## Searching crystals of space group P-6 for a chosen elastic constant C11

The task is to find which of 15 crystals of space group P-6 has an elastic constant C11 of 359 GPa, within 10 GPa. We shall calculate the elastic constant C11 with PET-OMat-S in UPET 0.3.1, taking one candidate after another. Before we begin, it helps to look at the volume per atom of each candidate, known from earlier calculations.

<table>
<tr><th>candidate</th><th>volume per atom (Å³)</th></tr>
<tr><td>Ta2VN3</td><td>10.837</td></tr>
<tr><td>Ba2MgTe3</td><td>52.438</td></tr>
<tr><td>Ti2Co2SiGe</td><td>13.368</td></tr>
<tr><td>Ir3Mo3SiGe2</td><td>15.025</td></tr>
<tr><td>Ni3Mo3SiGe2</td><td>13.381</td></tr>
<tr><td>Ta3V2CrC6</td><td>10.888</td></tr>
<tr><td>HfVN2</td><td>10.998</td></tr>
<tr><td>TaNb2V3N6</td><td>10.665</td></tr>
<tr><td>TiTaN2</td><td>11.075</td></tr>
<tr><td>Zr5HfO6</td><td>12.826</td></tr>
<tr><td>TaMoN2</td><td>11.170</td></tr>
<tr><td>TaCrN2</td><td>10.287</td></tr>
<tr><td>Hf6AlBSb</td><td>19.516</td></tr>
<tr><td>Ti3Cr2MoN6</td><td>9.957</td></tr>
<tr><td>HfWN2</td><td>11.754</td></tr>
</table>

In earlier results for crystals of space group P-6, the volume per atom and the elastic constant C11 mostly move in opposite directions, with a larger volume per atom going with a lower elastic constant C11. This tells us which candidate to pick. First, TaMoN2: the calculation gives 458 GPa. We are above the target, so we go to Hf6AlBSb, whose volume per atom is larger at 19.516 Å³. This gives 214 GPa. A straight line through the last two results puts the target at a volume per atom of about 14.556 Å³. Of the crystals left, Ir3Mo3SiGe2 comes nearest, with 15.025 Å³, and it gives 352 GPa. The result is near enough to 359 GPa, and this crystal is the one we wanted.